# SrLaGaO4 (I4mm): mean nearest-neighbour distance as a function of biaxial strain in the (100) plane

Calculations with PET-MAD-S 1.6, performed in UPET, were used to establish at which biaxial strain in the (100) plane the mean nearest-neighbour distance of SrLaGaO4 (I4mm) came to 2.105 Å within a tolerance of 0.001 Å. The calculations were restricted to -1.5, -1, -0.5 and 0 %, and no other settings were available.

The initial setting was 0 %, for which 2.114 Å was obtained. The current value was too high, and because stretching a crystal usually moves its atoms apart, the search turned to the side this implied. At −0.5 % the result was 2.105 Å. The value was within the tolerance, so the search concluded after two runs.